For Fe4Ni5Pt (P2/m), the biaxial strain in the (100) plane is sought at which the mean nearest-neighbour distance equals 2.4707 Å, with a tolerance of 0.0040 Å. The values are obtained from calculations with EAM in LAMMPS 22 Jul 2025. Only the settings -4.5, -3, -1.5 and 0 % are accessible to calculation.

A first calculation is carried out at 0 % and returns 2.4886 Å.

The result so far is too high. The relation that stretching a crystal usually moves its atoms apart determines the side on which the search continues, and the calculation at -1.5 % yields 2.4719 Å. The run at -1.5 %, giving 2.4719 Å, satisfies the target of 2.4707 Å after two runs.